The goal is to find which of 9 crystals that contain copper has a minimum direct gap of 3.132 eV, within 0.090 eV. The minimum direct gap is calculated with B3LYP in VASP, one candidate at a time. The structures used here come from an earlier relaxation with PBE. The table below shows the known mean atomic mass of each candidate.

| candidate | structure | mean atomic mass (u) |
|---|---|---|
| Lu3CuTe2S3 | P-62m | 104 |
| AlInCu2O4 | P-3m1 | 42 |
| GaCuSeS | Cc | 61 |
| KZrCuS3 | Cmcm | 48 |
| ScAlCu2O4 | P2/m | 33 |
| LaCuO2 | R-3m | 59 |
| CuAgCl2 | P4/mmm | 61 |
| KCuCl2 | P4/mmm | 43 |
| ScAlCu2O4 | P-3m1 | 33 |

Among crystals that contain copper, a higher mean atomic mass mostly goes with a smaller minimum direct gap. This is known from earlier results. It helps us choose the next candidate. The first crystal to be calculated is KZrCuS3. It gives 1.927 eV. The value lies below the target. A crystal with a lower mean atomic mass is therefore next. This is ScAlCu2O4 (P2/m), at 33 u. The result is 3.973 eV. A straight line through the last two results puts the target at a mean atomic mass of about 39 u. Of the remaining candidates, AlInCu2O4 comes nearest, with 42 u. It gives 3.527 eV. From the last two results, a straight line points to a mean atomic mass near 50 u. Among those left, KCuCl2 has the closest value, 43 u. The calculation gives 3.340 eV. After four runs, no matching crystal was found. The search rule and the earlier results set the expected mean atomic mass between 43 u and 48 u. However, no untried candidate has a mean atomic mass in this interval. The nearest result belongs to KCuCl2, with a value of 3.340 eV.